## Matching a set maximum zone-centre phonon frequency without LO shift within crystals of space group P4/mmm

Which of the 11 crystals of space group P4/mmm reaches a maximum zone-centre phonon frequency without LO shift of 668.22 cm⁻¹, within 20.00 cm⁻¹, follows from calculations with PET-OMat-S in UPET 0.3.1, run for one candidate at a time.

The table below gives the known mean atomic mass for all candidates.

| candidate | mean atomic mass (u) |
|---|---|
| Mn6Co2CN | 47.4 |
| Cu2AgN | 62.2 |
| TiTaPb2O6 | 73.9 |
| Al6Co3PtRu2 | 61.3 |
| ScTi2BiO6 | 44.6 |
| FePd3 | 93.8 |
| TaMoN2 | 76.2 |
| In2Rh | 110.8 |
| Sm2NiSnO6 | 57.4 |
| CsYV2O6 | 42.0 |
| CoNiB2 | 34.8 |

Among crystals of space group P4/mmm, a higher mean atomic mass mostly goes with a lower maximum zone-centre phonon frequency without LO shift, according to earlier results. The search uses this to choose candidates.

A calculation for In2Rh, the first candidate, gives a maximum zone-centre phonon frequency without LO shift of 196.13 cm⁻¹.

The value is too low, so Cu2AgN, with a lower mean atomic mass of 62.2 u, comes next and gives 666.16 cm⁻¹.

The search ends here, after two runs, with this crystal as the answer.